**Which of the crystals of space group F222 has the minimum optical phonon frequency we are after**

To find which of 12 crystals of space group F222 reaches a minimum optical phonon frequency of 72.18 cm⁻¹ (within 6.00 cm⁻¹), I calculated candidates one after the other using PET-OMat-S in UPET.

I have listed the bulk modulus for every candidate below, as known from earlier calculations.

```
candidate	bulk modulus (GPa)
TiVSi4	157
ZnCdBi4	27
ZrWSi4	162
ZnCdAs4	37
TiWSi4	179
ZnCdSb4	30
ZrNbSi4	143
ZnCdP4	47
TiVSi2Ge2	140
ZrHfSi4	123
TiNiSi4	134
NbMoSi2Ge2	169
```

For crystals of space group F222, previous results suggest that the bulk modulus and the minimum optical phonon frequency mostly rise together. Candidates with a higher bulk modulus should therefore have a higher minimum optical phonon frequency, and I chose on that basis.

Starting with TiVSi2Ge2, I got a minimum optical phonon frequency of 119.82 cm⁻¹. Since the result was too high, I moved to a crystal with a lower bulk modulus, TiNiSi4 (134 GPa), and got 70.67 cm⁻¹. That puts it within the tolerance, so I stopped the search with this crystal.